## Screening crystals of space group I-4 that contain nitrogen for a desired band gap

Which of 10 crystals of space group I-4 that contain nitrogen has a band gap of 1.7 eV, within 0.1 eV? The band gap is calculated with LDA in VASP 6.6.1, one candidate at a time.

The formation energy of every candidate is known from previous calculations and is tabulated as follows.

<table>
<tr><th>candidate</th><th>formation energy (eV/atom)</th></tr>
<tr><td>SiGe5N8</td><td>-0.515</td></tr>
<tr><td>Mg2SiSnN4</td><td>-1.049</td></tr>
<tr><td>MgSi2GeN4</td><td>-0.943</td></tr>
<tr><td>Ga4Sb2PN</td><td>-0.210</td></tr>
<tr><td>ZrSi5N8</td><td>-1.320</td></tr>
<tr><td>Hf5SiN8</td><td>-1.719</td></tr>
<tr><td>MgGeSn2N4</td><td>-0.259</td></tr>
<tr><td>Si5GeN8</td><td>-1.212</td></tr>
<tr><td>MgGePb2N4</td><td>-0.048</td></tr>
<tr><td>Zr5SiN8</td><td>-1.613</td></tr>
</table>

Earlier results for crystals of space group I-4 that contain nitrogen show that those with a higher formation energy mostly have a smaller band gap. This guides the choice of candidates. First, Zr5SiN8 is calculated, giving 1.5 eV. The value lies below the target. The next candidate has a lower formation energy: Hf5SiN8, at -1.719 eV/atom, which gives 1.7 eV. With the target at 1.7 eV, this result is close enough, and the search concludes with this crystal.